The task is to determine the pressure that brings the minimum direct gap of AlInAs2 (P-4m2) to 1.91 eV within 0.04 eV. All runs use LAK in VASP. Only the settings 0, 2, 4, 6 and 8 GPa can be run.

At 4 GPa, the first result is 1.76 eV. Since the result falls short of the target and a single point gives no direction, a probe at 8 GPa follows. It returns 2.09 eV.

Drawing a straight line through the last two points puts the target near 5.8 GPa. The run at 6 GPa, the closest available setting, gives 1.93 eV. This satisfies the tolerance, so no further runs are needed. Total: three runs.